Our question concerns Sr3ZrHfTiO9 (Amm2): what pressure brings its volume per atom to 12.992 Å³, give or take 0.040 Å³? To find out, we run r2SCAN calculations in VASP. The calculations in this exercise can only be run at the following settings: 0, 3, 6 and 12 GPa.

Our first run is at 0 GPa, and it comes out at 13.396 Å³. Our current result is too high, and we know that pressure lowers the volume per atom. This tells us which side of the range to search, and the next run, with 6 GPa, gives 12.971 Å³. Since the value now falls within the tolerance, no further runs are needed, and the search finishes after two runs. Interpolated between the runs, the setting for exactly 12.992 Å³ comes out at around 5.70 GPa.